Finding the strain along [100] under uniaxial stress at which In (I4/mmm) reaches a target Fermi velocity

At which strain along [100] under uniaxial stress does the Fermi velocity of In (I4/mmm) reach 15.02 ×10⁵ m/s, within 0.01 ×10⁵ m/s? We answer this with PBEsol calculations in the unnamed plane-wave code. In this exercise, calculations are limited to 0, +1, +2 and +3 %.

The first run, at 0 %, gives 15.11 ×10⁵ m/s.

Our first run sat at the end of the range of settings, and its value came out too high. Only settings on one side remain, so we try +2 % next, which gives 15.02 ×10⁵ m/s.

The result is within the tolerance, and the search is finished after two runs.